Minimum optical phonon frequency of Ru (hcp) as a function of biaxial strain in the (10-10) plane

Question: at which biaxial strain in the (10-10) plane does the minimum optical phonon frequency of Ru (hcp) reach 164.40 cm⁻¹, within 3.00 cm⁻¹? The answer is obtained from GFN1-xTB calculations in tblite 0.8.0. Calculations are available only at -3, -1.5, 0, +1.5 and +3 %.

At 0 %, the calculation yields 157.18 cm⁻¹. Below target, direction unknown. A second run at −3 % gives 174.21 cm⁻¹. The straight line through the previous two results meets the target at roughly −1.3 %, so the next run is at −1.5 %, the closest setting available. It gives 165.65 cm⁻¹. This is within the tolerance of the target, and the search ends.